Finding a crystal with a set Young's modulus among crystals of two elements

Target: a Young's modulus of 273.87 GPa, within 10.00 GPa. Candidates: 9 crystals of two elements. Each is calculated in turn with vdW-DF-C09 in SIESTA. The mean nearest-neighbour distance of each candidate is known from earlier calculations. The values are listed below.

| candidate | structure | mean nearest-neighbour distance (Å) |
|---|---|---|
| RuW | WC type | 2.7312 |
| HgSe | zinc blende | 2.6886 |
| LaAg | CsCl type | 3.2207 |
| BP | wurtzite | 1.9724 |
| SiGe | zinc blende | 2.4221 |
| LaAu | CsCl type | 3.1894 |
| CuO | rock salt | 2.0933 |
| Li3As | Fm-3m | 2.6588 |
| WS3 | ReO3 type | 2.3270 |

Guide for the search: earlier results for crystals of two elements. In these, the Young's modulus is mostly lower where the mean nearest-neighbour distance is larger.

First, WS3 is tried. Its Young's modulus is 115.47 GPa.

Since the value is too low, BP follows. Its mean nearest-neighbour distance of 1.9724 Å is smaller. The calculation gives 357.00 GPa.

The last two results define a straight line. It reaches the target near a mean nearest-neighbour distance of 2.0944 Å. CuO is the nearest candidate left, at 2.0933 Å. It gives 146.62 GPa.

After three runs, the search is closed without a result. By the guiding rule and the values obtained, the wanted crystal should have a mean nearest-neighbour distance between 1.9724 Å and 2.0933 Å. No remaining candidate has a mean nearest-neighbour distance in that range. The nearest value came from BP, at 357.00 GPa.